Here, 10 crystals of space group Cmmm that contain rhodium are candidates for a Debye temperature of 441 K, with a tolerance of 7 K. Their Debye temperatures are calculated singly with PET-OMat-S, run in UPET 0.3.1, until one fits. The table below lists the candidates together with their mean nearest-neighbour distance, as obtained in earlier calculations.

| candidate | mean nearest-neighbour distance (Å) |
|---|---|
| Al8Ni5Cu2Rh | 2.517 |
| Cu3Rh | 2.591 |
| Ti2Al2CoNiRh2 | 2.581 |
| YRh2ReSi2 | 2.554 |
| Al6Co2Cu3Rh | 2.529 |
| Al6CoRh5 | 2.555 |
| Al3Rh5 | 2.581 |
| Al6CoRh2Ru3 | 2.563 |
| CuAg2Rh | 2.747 |
| Al6NiRh2Ru3 | 2.568 |

For crystals of space group Cmmm that contain rhodium, earlier work suggests a general tendency: where the mean nearest-neighbour distance is larger, the Debye temperature is mostly lower. The search makes use of this.

The search starts with Al8Ni5Cu2Rh, which gives 468 K.

Too high, then. Moving to a larger mean nearest-neighbour distance leads to Al6Co2Cu3Rh (2.529 Å), for which the calculation returns 439 K.

With this value close to 441 K, the search has found its crystal after two runs.